Objective: the pressure at which Ge (P6_3/mmc) has a mean nearest-neighbour distance of 2.398 Å, to within 0.003 Å. Method: r2SCAN as implemented in VASP. Calculations are available only at the following settings: 0, 1.5, 3 and 6 GPa.

Starting at 0 GPa, the calculation returns 2.454 Å. It is known that pressure usually brings the atoms closer together. As the value so far is too high, the search moves to 1.5 GPa, which gives 2.437 Å.

A straight line through the last two runs reaches the target at about 4.9 GPa. The nearest available setting, 6 GPa, gives 2.397 Å. This agrees with the target within the tolerance. The search ends after three runs.

The table below lists every run in the sequence in which it was carried out.

| pressure (GPa) | mean nearest-neighbour distance (Å) |
|---|---|
| 0 | 2.454 |
| 1.5 | 2.437 |
| 6 | 2.397 |